Searching crystals that contain magnesium for a given elastic constant C11

Which of 9 crystals that contain magnesium has an elastic constant C11 of 99.1 GPa, within 8.0 GPa? The elastic constant C11 is calculated with PBEsol in VASP, one candidate at a time. Known values of the volume per atom, from earlier calculations:

```
candidate    structure  volume per atom (Å³)
Mg4AsBr3Cl2      P-62m                26.316
Mg3ZnSe4          R-3m                19.757
Mg5HgO6         P4/mmm                10.556
MgAl4HgO8        F-43m                10.235
MgZrN2            R-3m                11.311
LaMgNO          P4/mmm                15.070
MgSnSeS            R3m                22.225
Mg3Se2S           P3m1                24.893
MgHfSi        P6_3/mmc                17.334
```

For crystals that contain magnesium, earlier results link a larger volume per atom to a lower elastic constant C11 in most cases, which helps pick the next candidate.

Starting with Mg3ZnSe4 gives 124.2 GPa. That is too high, so the next candidate has a larger volume per atom: MgSnSeS, at 22.225 Å³. It gives 101.3 GPa. This is the crystal that was looked for, so the search ends.